The task is to find, among 13 crystals of space group C222 that contain selenium, one with a density of 7.9 g/cm³ within 0.2 g/cm³. Candidates are calculated one by one with PBEsol in VASP 6.6.1.

The mean atomic mass of the candidates, known in advance, is listed below.

```
candidate	mean atomic mass (u)
ZnCdHgSe3	103
Hg3Te2Se	156
Zn3Te2Se	88
Ge2Se6C	70
AlSi2Se6	62
ZrHfGe2Se8	87
Rb3Ga4TlTe4Se4	98
ZrHfSi2Se8	80
Hg5TeSe2S2	135
Ge2BiSb3Se8	97
Ti8SeC2S	43
Sn2Se6C	80
RbGa4Tl3Te4Se4	113
```

Earlier results for crystals of space group C222 that contain selenium show that those with a higher mean atomic mass mostly have a higher density. This guides the choice among the candidates.

1. For the first candidate, ZnCdHgSe3, the density comes out as 6.4 g/cm³.
2. The value is too low. With a higher mean atomic mass of 135 u, Hg5TeSe2S2 is next and gives 7.9 g/cm³.

The result lies within the tolerance, so this crystal is the one sought. The search took two runs.